We search for the share of Ge replaced by Si at which the mean nearest-neighbour distance of Ge (diamond) reaches 2.381 Å within 0.008 Å, computing each run with PET-OMAD-S in UPET. Runs are possible only at 0, 25, 50, 87.5 and 100 %, and the search therefore stays within this set.

Starting at 87.5 %, we find 2.359 Å.

We are below the target and do not yet know the direction, so we probe 100 %. The result is 2.353 Å.

A straight line through the two latest runs points to about 42 %. The closest available setting, 50 %, returns 2.397 Å.

The search ends without a match. Settings 50 % and 87.5 % sit next to each other and their results enclose 2.381 Å, yet both miss the tolerance. The nearer one is 50 % at 2.397 Å. Interpolating linearly between them gives roughly 66 %.